Finding the biaxial strain in the (0001) plane that gives Co4Si3Ge (R3) the wanted strain normal to the plane

At which biaxial strain in the (0001) plane does the strain normal to the plane of Co4Si3Ge (R3) come to -0.4 %, within 0.1 %? We answer this with PBE calculations in GPAW. We can only run the calculation at -1, -0.5, +0.5 and +1 %.

At +1 %, the first run gives -0.7 %.

So far the result is too low. We know that a crystal that is stretched in a plane usually gets thinner across it, and that points the search toward +0.5 %. The run with +0.5 % gave -0.4 %.

That is within the tolerance, so the search stops here.